## Adjustment of strain along [11-20] under uniaxial stress to reach the required band gap of Ga2In2Se3S (P3m1)

At which strain along [11-20] under uniaxial stress does the band gap of Ga2In2Se3S (P3m1) come to 1.381 eV, within 0.010 eV? HSE06 calculations in the unnamed code were used to find out. The geometries used were taken from prior relaxations with PBE+D3(BJ). Only the settings -3, -2, -1 and 0 % were available for runs.

Run one was done at -1 % and gave 1.303 eV. The result fell short of the target, and a single run did not show which way to go. A second run at 0 % gave 1.228 eV. A straight-line estimate through the last two results gave roughly -2.0 %. Rounded to the nearest available setting, -2 %, this yielded 1.375 eV. This was within the tolerance, and the search ended after three runs.